The task was to set the share of Pb replaced by Hg so that PbF2 (fluorite) had a volume per atom of 14.427 Å³, within 0.100 Å³. Calculations with PBEsol in Quantum ESPRESSO 7.5 answered it. The available settings were 0, 25, 50, 75 and 100 %. No others could be used.

The first run was at 100 %. It gave 14.218 Å³.
The first run sat at the edge of the available settings, and its value came out too low. That left one side to search. 75 % came next and gave 14.807 Å³.
The search ended without a match. 75 % and 100 % sat next to each other, and the target of 14.427 Å³ lay between their results. Both missed the tolerance. 100 % was closer and gave 14.218 Å³. Straight-line interpolation placed the target near 91 %.